Target: a density of 10.083 g/cm³ for WSe2 (P6_3/mmc), within 0.020 g/cm³. The strain along [0001] under uniaxial stress is varied in LDA runs with GPAW. Calculations can be done at -4.5, -3, -1.5 and 0 % and at no other settings.

The first run, at 0 %, gives 9.696 g/cm³. The current result is too low. This points to -1.5 %, because stretching a crystal usually lowers its density, and the run at -1.5 % gives 9.827 g/cm³. A straight line through the last two runs reaches the target at about -4.4 %. The nearest available setting, -4.5 %, gives 10.084 g/cm³. This is within tolerance of the target, so the search ends.